# Screening crystals that contain indium by Fermi velocity

The question: which of 15 crystals that contain indium has a Fermi velocity of 5.617 ×10⁵ m/s, within 0.400 ×10⁵ m/s? The Fermi velocity is calculated with WC in GPAW, for one candidate at a time. The structures were relaxed beforehand with PBEsol. We start from the mean atomic mass, which is known for all candidates:

```
candidate  structure  mean atomic mass (u)
In3Au         I4/mmm                   135
InHgO2          R-3m                    87
InFePN          Pmm2                    54
InAuO         P4/mmm                   109
InCu2Ag        F-43m                    87
In2SbP        P4/mmm                    96
LuInCu2      Heusler                   104
InHg2         I4/mmm                   172
GaInBi2        P-4m2                   151
NaInO         P4/mmm                    51
InBSbP          Pmm2                    70
InAgAu2        F-43m                   154
InHgO         P4/mmm                   110
Na3In         I4/mmm                    46
InPb2         I4/mmm                   176
```

Among crystals that contain indium, a higher mean atomic mass mostly goes with a higher Fermi velocity. We use this to choose the next candidate. Our first choice is InCu2Ag. The calculation gives 12.878 ×10⁵ m/s. Too high. The next candidate should have a lower mean atomic mass. We take Na3In (46 u), which gives 5.728 ×10⁵ m/s. Na3In gives 5.728 ×10⁵ m/s, which meets the target of 5.617 ×10⁵ m/s. That took two runs.